## Identifying, among crystals that contain potassium, a crystal with the required maximum zone-centre phonon frequency without LO shift

The question is which of 13 crystals that contain potassium has a maximum zone-centre phonon frequency without LO shift of 548.51 cm⁻¹, to within 30.00 cm⁻¹. The maximum zone-centre phonon frequency without LO shift is calculated for one candidate at a time with the unnamed plane-wave code at the r2SCAN level. The table below lists the volume per atom of each candidate, taken from calculations carried out previously.

```
candidate         structure  volume per atom (Å³)
KInTe2               I4/mcm                35.203
K3PSe2S2               Fmm2                29.506
KMgF3      cubic perovskite                12.617
K2ZnCdP2              P-6m2                26.148
KTiS2                 P-3m1                20.707
KLaHf2S6             P4/mmm                24.195
K2Na3Cl5             I4/mmm                26.091
K2IrF6                P-3m1                14.671
K2CrO4                 Cmcm                17.741
K2Na3I5              I4/mmm                38.405
K4ZnP2                 R-3m                34.154
K3NbO8                I-42m                15.003
KNaTa2O6             P4/mmm                12.485
```

In earlier results for crystals that contain potassium, the volumes per atom and maximum zone-centre phonon frequencies without LO shift have mostly moved in opposite directions, a larger volume per atom usually meaning a lower maximum zone-centre phonon frequency without LO shift. The selection follows this pattern.

The calculation for K4ZnP2, the first candidate, yields 418.70 cm⁻¹. The next candidate, K3PSe2S2, has a smaller volume per atom, namely 29.506 Å³, since the last result was too low. Its value is 546.13 cm⁻¹. This is the crystal that was looked for, and no further candidates need be examined.